Among 13 films with (001) faces, the task is to find a crystal whose electron affinity is 1.858 eV to within 0.200 eV. The electron affinity is calculated with PBE, in CP2K, candidate by candidate. All structures were relaxed with r2SCAN before these calculations.

Earlier calculations give the following band gap for each candidate.

| candidate | crystal structure | film | band gap (eV) |
|---|---|---|---|
| GeSnO4(001) | I4_1/a | 8.0 Å | 1.3 |
| Al2Si2O7(001) | C2/c | 13.2 Å | 4.7 |
| YN(001) | rock salt | 17.2 Å | 0.2 |
| SnO2(001) | Pbcn | 7.9 Å | 0.6 |
| GeO2(001) | P4_12_12 | 7.2 Å | 2.3 |
| Sc2AlN3(001) | C2/m | 11.8 Å | 0.8 |
| MgTi2O5(001) | Cmcm | 10.0 Å | 2.2 |
| Ag2CO3(001) | P2_1/m | 9.8 Å | 1.1 |
| Mg4Zn3O7(001) | C2/m | 13.4 Å | 1.8 |
| CsI3(001) | Pnma | 15.7 Å | 1.9 |
| NaBF4(001) | Cmcm | 3.4 Å | 7.5 |
| SrHfO3(001) | Pnma | 11.5 Å | 3.7 |
| RbCl(001) | rock salt | 10.0 Å | 4.8 |

The choice is guided by earlier results for films with (001) faces: where the band gap is larger, the electron affinity is mostly smaller. The search starts with Mg4Zn3O7(001), which gives 3.752 eV. That is too high. The next candidate has a larger band gap: SrHfO3(001) (3.7 eV), which gives 1.976 eV. That matches the target of 1.858 eV within the tolerance, so this is the crystal looked for, found after two runs.